Using PET-OMat-S in UPET, I searched for the strain along [110] under uniaxial stress at which the calculated volume per atom of MnCo2Pd (P4mm) equals 12.858 Å³ to within 0.007 Å³. Calculations can be carried out only at the following settings: 0, +1, +2 and +3 %.

I began at +3 % and obtained 12.953 Å³. Given that stretching a crystal usually gives it more volume, and that the value so far was too high, the appropriate next setting was +2 %. At this setting I found 12.909 Å³. A linear estimate from the last two runs places the target near +0.8 %. I therefore ran at +1 %, the closest setting available, and obtained 12.862 Å³. With this value inside the tolerance, I stopped the search after three runs in total.